We look for a minimum direct gap of 1.330 eV, within 0.050 eV, among 12 sheets that contain hafnium. Each candidate gets its own LDA calculation in SIESTA 5.4.2.

Below are the candidates with their mean nearest-neighbour distance, taken from earlier calculations.

```
candidate           form  mean nearest-neighbour distance (Å)
HfPtTe2Se2  single layer                                2.598
Hf2SnS6     single layer                                2.496
HfTiAs2Br2      2 layers                                2.559
Hf2BrN2Cl       3 layers                                2.314
HfSeS           2 layers                                2.556
HfSnO3      single layer                                2.079
ZrHfSe4         2 layers                                2.647
ZrHfP2Cl2   single layer                                2.527
HfS2            2 layers                                2.511
HfSn2S6     single layer                                2.547
HfPtSe3S    single layer                                2.484
Zr2HfSe6    single layer                                2.651
```

Earlier results for sheets that contain hafnium show that a larger mean nearest-neighbour distance mostly goes with a smaller minimum direct gap. This guides the choice among these candidates.

We start with ZrHfP2Cl2, which gives 1.930 eV. This is too high. The next candidate should have a larger mean nearest-neighbour distance. ZrHfSe4, at 2.647 Å, gives 0.253 eV. A linear estimate from the last two results points to a mean nearest-neighbour distance of about 2.570 Å. The closest candidate left is HfTiAs2Br2, with 2.559 Å. Its result is 0.612 eV. Too low. Next comes HfSn2S6, whose mean nearest-neighbour distance is smaller at 2.547 Å. Its result is 1.379 eV. This crystal is the one we were looking for. The search ends after four runs.